I am looking for the pressure at which the volume per atom of ZrO2 (P4_2/nmc) comes to 10.441 Å³ (within 0.040 Å³), using LDA in GPAW 26.7.0. I can only run calculations at the following settings: 0, 5, 10, 15 and 20 GPa.

I started at 20 GPa, which gives 9.873 Å³.

The value so far was too low. Since pressure lowers the volume per atom, I moved to 10 GPa, on the side this points to, and obtained 10.232 Å³.

From a straight line through the two most recent points, the target should be near 4.2 GPa. Running at 5 GPa, the closest available setting, gives 10.444 Å³.

This meets the target within the tolerance, so I concluded the search after three runs.